This search goes through 11 crystals of space group P4/mbm for an elastic constant C11 of 79.24 GPa, within 10.00 GPa. PET-OMat-S calculations in UPET treat one candidate at a time. Each candidate's formation energy is already known from earlier calculations, as listed below.

```
candidate	formation energy (eV/atom)
Ti2PdSi2	-0.80
Lu2Pd2Sn	-0.94
Li3Ge2	-0.27
Y2TiGe2	-0.73
Lu2Pd2Si	-0.79
Sc2Al2Sn	-0.43
Hf2TaSi2	-0.80
Lu2AgGe2	-0.66
Zr2WSi2	-0.74
Sc2Ag2Sn	-0.36
Ga3Ge2	0.17
```

Earlier results for crystals of space group P4/mbm suggest that a higher formation energy usually comes with a lower elastic constant C11. The search uses this.

1. Zr2WSi2 comes first. Its elastic constant C11 is 332.41 GPa.
2. Above the target. Ga3Ge2 has a higher formation energy, 0.17 eV/atom, and gives 81.59 GPa.

A match. Search finished after two runs.